# Which biaxial strain in the (0001) plane brings Ga2AsP (P3m1) to the target in-plane stress?

At which biaxial strain in the (0001) plane does the in-plane stress of Ga2AsP (P3m1) come to 4.8 GPa, within 0.5 GPa? We answer this with PBEsol calculations in VASP. Calculations are only available at the following settings: -3, -1.5, +1.5 and +3 %.

At +1.5 %, the first run gives 2.6 GPa. The value so far is too low. Since more stretching needs more tensile stress, the next setting to try is +3 %, which gave 4.8 GPa. That is inside the tolerance for a target of 4.8 GPa, so we stop after two runs.